Target: a maximum gap near the Fermi level of 0.95 eV, within 0.10 eV, among 13 point defects in crystals that contain aluminium. Method: PBEsol in the unnamed plane-wave code, one candidate per run.

Earlier calculations give the distance to the site's neighbours for every candidate, as the following table shows.

```
candidate   crystal structure                                                              defect  mean distance to neighbours (Å)
InAlSb2                   R3m                                          Cd-doped, cell of 28 atoms                           2.7529
AlGaO3                    R-3                                          Co-doped, cell of 40 atoms                           2.0195
Al2AsP                   P3m1                                           C-doped, cell of 48 atoms                           2.0238
ScAl2N3                P6_3mc                                          Hg-doped, cell of 36 atoms                           2.1994
NbAlO4                   C2/m                                           S-doped, cell of 48 atoms                           2.1969
AlGaInP3                 P3m1  Cd-doped, +1% biaxial strain in the (0001) plane, cell of 24 atoms                           2.5058
AlInAsP                  Pmm2                                          Si-doped, cell of 32 atoms                           2.4913
Al3In4Sb7                  Cm                                          Bi-doped, cell of 42 atoms                           2.8568
Al6Sb3As2P               P31m                                                            16.7% Se                           2.5514
ScZnAlO4                  R3m  In-doped, −3% biaxial strain in the (0001) plane, cell of 28 atoms                           2.1053
MgAl2O4                  Cmcm                                                              2.5% S                           2.2045
YAlO3                    Pnma                                                             8.33% P                           2.2828
AlBiO3                    R3c                                                            12.5% Sb                           2.3427
```

Earlier results for point defects in crystals that contain aluminium show that those with a larger distance to the site's neighbours mostly have a smaller maximum gap near the Fermi level. This guides the choice of the next candidate.

We start with S-doped NbAlO4. Its maximum gap near the Fermi level comes out as 2.75 eV. The result lies above the target, which points to a larger distance to the site's neighbours. The next candidate is Al6Sb3As2P with 16.7% Se, with 2.5514 Å, and it gives 0.31 eV. From the last two points, a straight line suggests a distance to the site's neighbours of about 2.4584 Å. Among those left, Si-doped AlInAsP is closest at 2.4913 Å. Its result is 0.97 eV. This value satisfies the tolerance, and the search among the crystals stops with this one.